Screening crystals of space group P3_121 for a chosen elastic constant C13

Here the question was which of 9 crystals of space group P3_121 reaches an elastic constant C13 of 9.3 GPa, to within 0.9 GPa. The candidates were done one after another with PBEsol in VASP 6.6.1. Previous calculations provide the volume per atom of all candidates, as follows:

| candidate | volume per atom (Å³) |
|---|---|
| Se | 24.03 |
| BeF2 | 11.25 |
| Te | 32.02 |
| S | 24.92 |
| B2S3 | 17.45 |
| InPO4 | 14.04 |
| BeCl2 | 20.49 |
| BeH2 | 7.25 |
| TiO2 | 19.70 |

Among crystals of space group P3_121, a larger volume per atom has mostly gone with a higher elastic constant C13 in earlier results. I used that to guide the choice.

The search begins with Te. Its elastic constant C13 is 33.8 GPa. The result is above the target. I therefore moved to a crystal with a smaller volume per atom, namely InPO4 (14.04 Å³), which gives 8.7 GPa. This is close enough to the target of 9.3 GPa, so the search ends here, after two runs.